Goal: an in-plane stress of −1.0 GPa (within 0.2 GPa) for Si3Ge2SnC2 (Cm), reached by changing the biaxial strain in the (010) plane. Calculations were done with GFN1-xTB in tblite. Runs were only possible at -1, -0.5, +0.5 and +1 %.

We started at −1 %, which gave −2.4 GPa. Because more stretching needs more tensile stress and the last result was too low, the next setting followed directly: +0.5 %. Its run gave 1.0 GPa. A linear estimate from the last two runs gave about −0.38 %. At −0.5 %, the nearest available setting, the result was −1.1 GPa. This was close enough to −1.0 GPa, which ended the search after three runs.